The aim of this part of the work was to locate the pressure for which the lattice parameter a of In7Au4Sb (Amm2) equals 4.597 Å within a tolerance of 0.004 Å. The calculations were carried out with PET-OMAD-S in UPET 0.3.1. Since runs are possible only at 0, 1, 2, 3 and 4 GPa, the answer is restricted to these values.

An initial calculation at 3 GPa yields 4.575 Å. It is known that pressure usually shortens the lattice parameters. As the current result was too low, this pointed to 2 GPa as the next setting, and the run there gave 4.595 Å. The result is thus within the tolerance, and the search concluded after two runs in total.